Which biaxial strain in the (11-20) plane gives Si2Ge3C (P3m1) a mean nearest-neighbour distance of 2.182 Å? We accept results within 0.001 Å. The calculations use UPET with PET-OMat-S. The choice is limited to -1, 0, +1 and +2 %. A run at a setting in between is not possible.

Our first calculation is at 0 %. It yields 2.176 Å. So far the result is too low. Because stretching a crystal usually moves its atoms apart, the next setting is +2 %. It gives 2.187 Å. A straight line through the last two runs reaches the target at about +1.1 %. The nearest available setting is +1 %. It gives 2.182 Å. The result at +1 %, 2.182 Å, lies within the tolerance. We stop after three runs.